**A crystal with the wanted ionisation energy among films with (010) faces**

Here is how I searched 8 films with (010) faces for an ionisation energy of 5.90 eV, within 0.03 eV. The runs used LDA in GPAW, one candidate at a time.

Earlier calculations give the band gap for each candidate:

```
candidate        crystal structure    film  band gap (eV)
ZnCd2Te2Se(010)               Imm2   6.5 Å          1.061
ZnCd2Te2S(010)                Imm2   8.6 Å          0.879
HfSnS3(010)                   Pnma   5.5 Å          1.478
La2S3(010)                    Pnma   6.1 Å          1.710
ZnCd2SeS2(010)                  Cm   4.0 Å          2.082
SiGeN2O(010)                    Cc   8.4 Å          2.338
CdSb(010)                     Pbca  12.2 Å          0.343
ZrPbS3(010)                   Pnma   5.6 Å          1.435
```

Earlier results help here. For films with (010) faces, those with a larger band gap mostly show a higher ionisation energy. So the band gap guides the search.

ZnCd2SeS2(010) came first, with a result of 6.02 eV. The result was above the target. So I went to a smaller band gap and chose HfSnS3(010) (1.478 eV). That gave 5.92 eV. This one fits, so I stopped here.